# The substitution energy of point defects in crystals that contain gallium and the choice of a candidate

The search is for a crystal among 12 point defects in crystals that contain gallium whose substitution energy is 3.779 eV, within 0.100 eV. Candidates are calculated one at a time with PET-OMat-S+D3(BJ) in UPET. The change in volume per atom of every candidate is known from previous calculations and is collected in the following table.

```
candidate   crystal structure                                                              defect  change in volume (%)
Ga4TeSe2S                P3m1                                          Sb-doped, cell of 32 atoms                -0.665
GaN               zinc blende                                           V-doped, cell of 32 atoms                 0.314
GaInSbP                    Pm                                          Cd-doped, cell of 32 atoms                -0.591
AlGa2P3                P6_3mc                                          Si-doped, cell of 36 atoms                 0.870
GaAlN2                     Cm                                           P-doped, cell of 24 atoms                 5.646
GaInO3                     Cm                                          Al-doped, cell of 30 atoms                -0.877
Al3GaO6                    R3                                          Si-doped, cell of 40 atoms                -2.094
GaIn3Se2S2               P3m1  Al-doped, −3% biaxial strain in the (0001) plane, cell of 32 atoms                 0.029
Ga3InSe3S                P3m1  Pb-doped, +2% biaxial strain in the (0001) plane, cell of 32 atoms                 0.258
Ga2In2Se3S               P3m1                                          As-doped, cell of 32 atoms                 0.013
Ga2SeS                  P-6m2                                          Zn-doped, cell of 32 atoms                -0.610
KGaF4                   I-4m2                                          Zn-doped, cell of 30 atoms                 1.229
```

Earlier results for point defects in crystals that contain gallium show that those with a larger change in volume per atom mostly have a higher substitution energy. This relation guides the choice among the candidates.

The first candidate is Al-doped GaInO3, whose substitution energy comes out as -2.555 eV. The result is too low. The next candidate therefore has a larger change in volume per atom: Zn-doped KGaF4, at 1.229 %, which gives 3.807 eV. It is thus the crystal that was looked for.